The task in this exercise is to find the biaxial strain in the (001) plane that brings the density of Ti3Au (Pm-3n) to 8.758 g/cm³, to within 0.010 g/cm³, using PBEsol as implemented in VASP 6.6.1. Calculations are available only at the following settings: -0.8, 0, +0.8 and +1.6 %.

The first run, at 0 %, gives 8.851 g/cm³. Physics tells us that stretching a crystal usually lowers its density. With the current value too high, the search moves to +1.6 %, which gives 8.662 g/cm³. Fitting a straight line to the last two results puts the target at roughly +0.79 %. Running at +0.8 %, the nearest setting, gives 8.756 g/cm³. This is within the tolerance, so the search ends.